Out of 8 crystals that contain strontium we seek one whose bulk modulus is 171 GPa to within 5 GPa, computing the bulk modulus for one candidate at a time with SevenNet-l3i5+D3(BJ) in SevenNet 0.13.0. Before the search starts, the mean nearest-neighbour distance of the candidates is already available from earlier calculations. The values are collected here.

\begin{tabular}{lr}
\hline
candidate & mean nearest-neighbour distance (Å) \\
\hline
BaSrZrTiO6 (F-43m) & 2.17 \\
Sr2NbAlO6 (P4/mmm) & 2.09 \\
SrTe (rock salt) & 3.31 \\
Ba2SrPbI2Cl2F4 (Pm) & 2.80 \\
Sr2TiMnO6 (P4/mmm) & 2.09 \\
Sr2I3Br (P3m1) & 3.20 \\
BaSrHfTiO6 (Pmm2) & 2.13 \\
BaSrZr2O6 (Pmm2) & 2.23 \\
\hline
\end{tabular}

Among crystals that contain strontium, a larger mean nearest-neighbour distance has mostly gone together with a lower bulk modulus in earlier results. The search uses this as a guide. Candidate 1 is BaSrZrTiO6, giving 164 GPa. The value is too low. We move to a smaller mean nearest-neighbour distance and take Sr2NbAlO6 (2.09 Å), which gives 168 GPa. This value satisfies the tolerance, and the search among the crystals stops with this one.